Which of 12 crystals of space group Pm that contain sulfur has a mean nearest-neighbour distance of 2.396 Å within 0.010 Å? Candidates are calculated one after the other with LDA in SIESTA 5.4.2. The table below gives the mean atomic mass for each candidate.

| candidate | mean atomic mass (u) |
|---|---|
| CuGeSeS | 61.80 |
| Mg2ZnCdS4 | 44.33 |
| ReMo3Te3S5 | 84.76 |
| Pt4TeSe6S | 117.82 |
| NbW3Se4S4 | 90.71 |
| MoSeS | 68.99 |
| ZrHfTe2SeS | 105.99 |
| NbWMo2Se5S3 | 79.97 |
| In8Te3Se3S2 | 100.15 |
| Ti2W2Te6SeS | 111.67 |
| Sb2TeSeS | 96.43 |
| ReW2MoS8 | 75.53 |

For crystals of space group Pm that contain sulfur, earlier results indicate that a higher mean atomic mass mostly goes with a larger mean nearest-neighbour distance. The next candidate is chosen on this basis. First run: NbW3Se4S4, with a mean nearest-neighbour distance of 2.443 Å. Above target. Next is NbWMo2Se5S3, with a lower mean atomic mass (79.97 u). Result: 2.453 Å. Contrary to expectation, NbWMo2Se5S3 lies further from the target. Factors other than the mean atomic mass evidently matter, and the search goes on. Since the value is above the target, ReW2MoS8 is chosen next for its lower mean atomic mass of 75.53 u. It yields 2.390 Å. The crystal therefore matches the target, and no further candidates are needed.